Target: band gap of 4.682 eV (tolerance 0.200 eV). Candidates: 9 crystals that contain silicon. Method: GLLB-SC, GPAW, one candidate per run. Structure relaxation was carried out with PBEsol prior to the calculations reported here. Known values of mean atomic mass for all candidates:

| candidate | structure | mean atomic mass (u) |
|---|---|---|
| LiSiNO | Pca2_1 | 16.3 |
| SiGe | R-3m | 50.4 |
| SiS2 | P6_222 | 30.7 |
| SiSe2 | Cc | 62.0 |
| Zr3Si3N8 | C2 | 33.6 |
| SiO2 | P6_422 | 20.0 |
| SiGe3O8 | Immm | 31.2 |
| Si5GeN8 | I-4 | 23.2 |
| SiSn3O8 | R-3 | 42.7 |

Earlier results for crystals that contain silicon show that those with a higher mean atomic mass mostly have a smaller band gap. This guides the choice of candidates.

First calculated: SiSn3O8, with a band gap of 3.306 eV. Since the value is below the target, Zr3Si3N8 is chosen for its lower mean atomic mass (33.6 u). Result: 3.330 eV. The value is too low. Si5GeN8, whose mean atomic mass is lower at 23.2 u, is calculated next and gives 5.800 eV. A straight line through the last two results puts the target at a mean atomic mass of about 27.9 u. Of the candidates left, SiS2 comes nearest, at 30.7 u, and it gives 3.780 eV. The search ended without a match. Based on the results so far and the rule that guided the search, the wanted crystal should have a mean atomic mass between 23.2 u and 30.7 u. None of the untried candidates lies in that range. The closest result was that of SiS2, at 3.780 eV.